The task is to find, among 10 crystals that contain mercury, a crystal whose band gap is 1.4 eV within 0.1 eV. We use B3PW91 in PySCF 2.15.1 and calculate one candidate after the other. All calculations start from structures relaxed beforehand with PBEsol. Before starting, here is the mean atomic mass of every candidate:

```
candidate           mean atomic mass (u)
HgSe (zinc blende)                139.78
Hg2SeS (P3m1)                     128.05
Hg2TeSe (P3m1)                    151.94
CdHgS2 (P6_3mc)                    94.28
Cd3HgSe4 (P3m1)                   106.71
HgS (P6_3mc)                      116.33
CdHgS2 (P3m1)                      94.28
Hg2TeS (P3m1)                     140.21
HgS (zinc blende)                 116.33
HgZnTe2 (P3m1)                    130.29
```

We pick candidates with one trend in mind. In earlier results for crystals that contain mercury, a higher mean atomic mass mostly came with a smaller band gap.

1. Starting with Hg2TeSe, we get a band gap of 0.0 eV.
2. The result is below the target. We therefore pick a crystal with a lower mean atomic mass, Cd3HgSe4 (106.71 u), and get 1.2 eV.
3. That is too low, so the next candidate should have a lower mean atomic mass: CdHgS2 (P6_3mc), with 94.28 u. It gives 1.3 eV.

That is close enough to the target of 1.4 eV, so the search ends with this crystal after three runs.